### GeSn2Te2Se (Cm): finding the right strain along [001] under uniaxial stress for a target volume per atom

At which strain along [001] under uniaxial stress does the volume per atom of GeSn2Te2Se (Cm) come to 29.792 Å³, give or take 0.010 Å³? We answer this with PBE runs in VASP. The available settings are limited to -2.4, -1.6, -0.8 and 0 %, and the answer must be sought among these.

Run 1 at 0 % gives 29.934 Å³. The value so far is too high. Since stretching a crystal usually gives it more volume, the next run uses −1.6 %, which gives 29.790 Å³. That is within the tolerance, so the search stops here after two runs. For the record, interpolation between runs puts exactly 29.792 Å³ at about −1.578 %.